**Which strain along [0001] under uniaxial stress gives TaMo2N3 (P-6m2) the uniaxial stress we want?**

The task is to find the strain along [0001] under uniaxial stress at which TaMo2N3 (P-6m2) has a uniaxial stress of 7.34 GPa, within 1.00 GPa. I use PBEsol in the unnamed plane-wave code for the calculations. Runs are available at -2, -1, +1 and +2 % and at no other setting.

I begin with −1 %, which yields −7.22 GPa. The value so far is too low. Since more stretching needs more tensile stress, I know which side to search on, and I try +1 % next. It gives 6.93 GPa. That is close enough to 7.34 GPa, and the search ends.